## Al2Ga4AsP5 (Pmm2): adjusting pressure to reach a wanted lattice parameter c

At what pressure does the lattice parameter c of Al2Ga4AsP5 (Pmm2) come to 16.2583 Å, within 0.0090 Å? Calculations with PBEsol in the unnamed code will settle this. It is worth stating the constraint explicitly: the only settings available for runs are 0, 1, 2 and 3 GPa.

The first calculation is done at 1 GPa. It gives 16.3798 Å.

The value so far is too high. Since pressure usually shortens the lattice parameters, the next setting should lie on the side this indicates, and so we take 2 GPa, which gives 16.3186 Å.

Treating the last two runs as lying on a straight line, the target falls at about 3.0 GPa. At 3 GPa, the nearest available setting, we find 16.2603 Å.

This is within the tolerance, and the search is complete after three runs.

It helps to have the runs side by side, so here they are in the order in which they were performed.

```
pressure (GPa)    c (Å)
1               16.3798
2               16.3186
3               16.2603
```